### Selecting from crystals of space group I4_122 by volume per atom

The task is to find, among 8 crystals of space group I4_122, a crystal with a volume per atom of 15.12 Å³, within 0.40 Å³. Each candidate is calculated in turn with PBE in VASP 6.6.1. The candidates and their mean atomic mass, which is known in advance, are as follows.

```
candidate  mean atomic mass (u)
Si                           28
P                            31
Ge                           73
GaAs2                        73
BC                           11
SiO2                         20
ScH2                         16
Al                           27
```

Earlier results for crystals of space group I4_122 show that those with a higher mean atomic mass mostly have a larger volume per atom. We use this to guide the choice.

For Al, the first candidate, we obtain 22.33 Å³. We need to come down, so we try a lower mean atomic mass: BC at 11 u, which gives 8.56 Å³. A linear estimate from the last two results points to a mean atomic mass near 19 u. Among those left, SiO2 is closest with 20 u, and its result is 15.21 Å³. That matches the target of 15.12 Å³, so this is the crystal we were looking for, found after three runs.